We look for a volume per atom of 12.32 Å³, within 0.10 Å³, among 11 crystals of space group Amm2 that contain platinum. Each candidate is calculated in turn with PBEsol in VASP. We already have the mean atomic mass for all candidates, as listed here.

| candidate | mean atomic mass (u) |
|---|---|
| Nb2PtW | 141.2 |
| Co2Ni2PdPt3 | 115.9 |
| MnFe3CoNiPt2 | 91.3 |
| FeNiCu5Pt | 78.4 |
| AgAu2Pd2Pt | 151.6 |
| MnFePd3Pt3 | 126.9 |
| AgAu2Pt3 | 181.2 |
| Pd2Pt3RuSi3 | 109.3 |
| YFeNi2Pt2 | 108.7 |
| TiPtSi4 | 59.2 |
| CuAg6Pt7 | 148.3 |

For crystals of space group Amm2 that contain platinum, earlier results suggest that mean atomic mass and volume per atom rise together: a higher mean atomic mass usually means a larger volume per atom. This is how the candidates are chosen.

The search begins with YFeNi2Pt2, whose volume per atom is 15.12 Å³. The result is too high. We move to a crystal with a lower mean atomic mass, FeNiCu5Pt (78.4 u), which gives 11.84 Å³. A straight line through the last two results puts the target at a mean atomic mass of about 82.8 u. Of the crystals left, MnFe3CoNiPt2 comes nearest, at 91.3 u, and gives 12.36 Å³. So this crystal meets the target 12.32 Å³, and no further candidates need to be checked.